Identifying, among films that contain tin, a crystal with a specified electron affinity

The aim here is to identify, among 13 films that contain tin, a crystal whose electron affinity equals 2.28 eV within 0.10 eV. Candidates are calculated one after another with LAK in VASP. Prior to these calculations, all structures were relaxed with PBE. Earlier calculations provide the band gap for every candidate, as given in the following table.

| candidate | crystal structure | film | band gap (eV) |
|---|---|---|---|
| SnPbTeSe(11-20) | R3m | 4.5 Å | 1.3 |
| CdSnO3(001) | Pnma | 11.1 Å | 1.2 |
| SnS(110) | Pnma | 7.6 Å | 1.4 |
| SrSnSe2(11-20) | R-3m | 8.8 Å | 1.8 |
| TiSnPb2O6(100) | I4/m | 11.4 Å | 2.5 |
| Sn3N4(0001) | P6_3/m | 6.9 Å | 0.6 |
| ZnSn2O5(001) | Cmcm | 15.6 Å | 1.2 |
| Cs2SnI6(111) | Fm-3m | 20.9 Å | 0.8 |
| Ge5Sn(110) | C2/m | 7.9 Å, H-capped | 1.8 |
| MgSn2O3(010) | P2_1/m | 4.0 Å | 2.8 |
| Sn2SO3(010) | – | 12 Å, S at the surface | 0.4 |
| SiGe2Sn(11-20) | R3m | 8.4 Å, H-capped | 1.5 |
| SnO2(010) | – | 12 Å, O at the surface | 1.5 |

The choice is guided by a trend in earlier results for films that contain tin: those with a larger band gap mostly show a smaller electron affinity.

Ge5Sn(110) is calculated first and gives 3.22 eV.

Being too high, this value points to a crystal with a larger band gap. TiSnPb2O6(100), with 2.5 eV, is calculated next and gives 3.74 eV.

With TiSnPb2O6(100), the result moves away from the target, in contrast to what the rule of thumb suggests. Since the band gap is clearly not decisive by itself, the search is continued. Since the value exceeds the target, the next candidate should have a larger band gap. The choice falls on MgSn2O3(010) (2.8 eV), which gives 2.26 eV.

This crystal thus satisfies the criterion, and the search ends here.